Calculations with Stillinger-Weber in LAMMPS 22 Jul 2025 determine the biaxial strain in the (100) plane that brings the density of Zn3Se2S (Cmc2_1) to 4.97 g/cm³ within 0.01 g/cm³. Runs are possible only at -4.5, -3, -1.5 and 0 %.

Run 1 at -3 %: 5.05 g/cm³. 0 % comes next, because the value is too high and stretching a crystal usually lowers its density. It yields 4.88 g/cm³. A straight line through the last two results points to about -1.6 %. The nearest setting, -1.5 %, gives 4.97 g/cm³. That matches 4.97 g/cm³ within tolerance, and the search stops here, after three runs.